This search covered 11 crystals of three elements and sought a formation energy of -0.587 eV/atom, within 0.060 eV/atom. Each candidate was calculated individually with LDA using VASP 6.6.1.

For each candidate, the mean nearest-neighbour distance had been obtained in earlier calculations. These values are shown below.

```
candidate,structure,mean nearest-neighbour distance (Å)
NaTlSe2,R-3m,2.8528
Al3BN4,P-43m,1.7247
Ti3NbSi4,Pmmm,2.5713
AlAu2Sn,P-6m2,2.6943
TiTaIr2,P4/mmm,2.6715
Ga2InN3,I-4m2,1.9730
Cu3Ag3Sb2,Pmm2,2.6659
Ta3Al5W2,P4/mmm,2.7521
AlGa3Sb4,Pc,2.6251
NbWMo2,F-43m,2.7297
Sc2CdS4,Ama2,2.4678
```

Candidates were chosen according to earlier findings for crystals of three elements, in which a larger mean nearest-neighbour distance mostly accompanied a higher formation energy.

The first candidate was AlGa3Sb4, with a calculated formation energy of -0.121 eV/atom.

As the result was too high, Sc2CdS4 followed, with a smaller mean nearest-neighbour distance of 2.4678 Å. It gave -1.491 eV/atom.

Drawing a straight line through the last two results gave an estimated mean nearest-neighbour distance of about 2.5716 Å. The closest remaining candidate was Ti3NbSi4, with 2.5713 Å, which gave -0.570 eV/atom.

The target was met by Ti3NbSi4, at -0.570 eV/atom, after three runs.